**Crystals of four elements screened for volume per atom**

This section searches 10 crystals of four elements for a volume per atom of 14.33 Å³, within 0.20 Å³. Calculations are done individually with LAMMPS 22 Jul 2025, using rigid-ion Morse. Known values of the mean atomic mass for all candidates are given in the following table.

```json
[
  {"candidate": "SrAl2SnO6", "structure": "R32", "mean atomic mass (u)": 35.6},
  {"candidate": "SrCaZr2O6", "structure": "Fm-3m", "mean atomic mass (u)": 40.6},
  {"candidate": "BaTiAl2O6", "structure": "R32", "mean atomic mass (u)": 33.5},
  {"candidate": "TiSiSn2O8", "structure": "Cmm2", "mean atomic mass (u)": 36.8},
  {"candidate": "ZnFe4NiO8", "structure": "R3m", "mean atomic mass (u)": 34.0},
  {"candidate": "BaSr3Zr2O8", "structure": "Amm2", "mean atomic mass (u)": 50.8},
  {"candidate": "LiAlCo2O4", "structure": "C2/m", "mean atomic mass (u)": 27.0},
  {"candidate": "CaSc2SnO6", "structure": "R3", "mean atomic mass (u)": 34.5},
  {"candidate": "Zr2SiGeO8", "structure": "Cm", "mean atomic mass (u)": 34.3},
  {"candidate": "Ca2ZrSnO6", "structure": "I4/m", "mean atomic mass (u)": 38.6}
]
```

For crystals of four elements, earlier results indicate that a higher mean atomic mass mostly goes with a larger volume per atom. The next candidate is chosen on this basis.

First run: TiSiSn2O8, with a volume per atom of 10.63 Å³.

The result falls short of the target. The next candidate has a higher mean atomic mass: SrCaZr2O6 (40.6 u), which gives 14.21 Å³.

With this result the target of 14.33 Å³ is met. This is the crystal sought.